Which of 12 crystals of three elements has a mean nearest-neighbour distance of 2.5197 Å, within 0.0400 Å? I calculate the mean nearest-neighbour distance with MACE-MPA-0 in MACE, one candidate at a time.

I list the known mean atomic mass for each candidate here.

```
candidate           mean atomic mass (u)
LaMg2Ni9 (R-3m)                     59.6
TiVO4 (P2_12_12_1)                  27.1
AgAuBi2 (Immm)                     180.7
Li2InPb (Heusler)                   84.0
Al2PN (P-4m2)                       24.7
NbBO4 (I4_1/amd)                    28.0
Si8GeC (Imm2)                       30.9
ZrTiO4 (P2_12_12)                   33.8
ZnCdO2 (P4/mmm)                     52.4
Zr3Ge3N8 (R3)                       43.1
Mg2SbBr (R-3m)                      62.6
Nb2Cu3O8 (P-1)                      38.8
```

In earlier results for crystals of three elements, the mean atomic mass and the mean nearest-neighbour distance mostly rise together: a higher mean atomic mass usually means a larger mean nearest-neighbour distance. I let this guide the search.

I begin the search with Nb2Cu3O8 and obtain 1.9247 Å.

I need a higher value, so I go to a crystal with a higher mean atomic mass. For Li2InPb, with 84.0 u, I get 3.0345 Å.

By a straight line through the two latest results, the target should lie at a mean atomic mass near 63.0 u. The remaining crystal closest to this is Mg2SbBr (62.6 u). Its result is 2.9122 Å.

The result is above the target. I therefore choose Zr3Ge3N8, with a lower mean atomic mass of 43.1 u, and get 1.9077 Å.

From a linear estimate through the last two results, I expect the target near a mean atomic mass of 55.0 u. The closest remaining candidate is ZnCdO2, at 52.4 u. It yields 2.2876 Å.

Too low. The next candidate should have a higher mean atomic mass, so I pick LaMg2Ni9 (59.6 u), which gives 2.5135 Å.

This is the crystal I was after, which ends the search.